## Selection by Young's modulus from crystals that contain oxygen

I ask which of 12 crystals that contain oxygen has a Young's modulus of 31.59 GPa, within 7.00 GPa, and calculate the Young's modulus for one candidate at a time with SevenNet-l3i5 in SevenNet. I list the volume per atom of each candidate as found in earlier calculations.

| candidate | volume per atom (Å³) |
|---|---|
| Ba3CdP2O (P4/mmm) | 32.7 |
| NbCu2BiO6 (R-3) | 13.1 |
| SbNO (I2_12_12_1) | 20.5 |
| Mg2ZnGeO4 (P4mm) | 12.3 |
| YCd4AsO4 (P4/mmm) | 17.3 |
| LiTa2AgO6 (R3) | 11.9 |
| TiNbO4 (P-42_1m) | 11.5 |
| LuAl3O6 (R3) | 9.7 |
| CoNi2SO6 (R3) | 9.7 |
| CuBiO3 (R-3c) | 13.9 |
| Mg3AlInO6 (R3m) | 11.8 |
| Ca2BiSbO6 (C2/m) | 14.4 |

I choose candidates with the help of earlier results for crystals that contain oxygen: in these, the volume per atom and the Young's modulus mostly move in opposite directions, so a larger volume per atom points to a lower Young's modulus.

LiTa2AgO6 comes first and gives 141.19 GPa.

Since the result lies above the target, I choose a candidate with a larger volume per atom. It is SbNO (20.5 Å³), and the result is 29.04 GPa.

So this is the crystal the search was meant to find.